To find which of 11 crystals of two elements reaches a band gap of 1.45 eV within 0.30 eV, calculations with HSE03 in the unnamed plane-wave code are made candidate by candidate. The structures used here had been relaxed beforehand with PBEsol. The following table gives the known mean atomic mass of each candidate.

| candidate | structure | mean atomic mass (u) |
|---|---|---|
| FeSe2 | Pnnm | 71 |
| AlN | wurtzite | 20 |
| TiO2 | P6_222 | 27 |
| NiS | NiAs type | 45 |
| NbO2 | rutile | 42 |
| SnO2 | Pbca | 50 |
| FeS2 | Pnnm | 40 |
| SiO2 | P4_12_12 | 20 |
| Au3Sb | Pmmn | 178 |
| MnS | rock salt | 43 |
| CO2 | P6_222 | 15 |

Earlier results for crystals of two elements show that those with a higher mean atomic mass mostly have a smaller band gap, which guides the choice among these candidates. Calculated first, AlN gives 5.31 eV. With the result above the target, FeSe2 is chosen for its higher mean atomic mass of 71 u. It gives 1.43 eV. The crystal thus meets the target within the tolerance, and the search ended.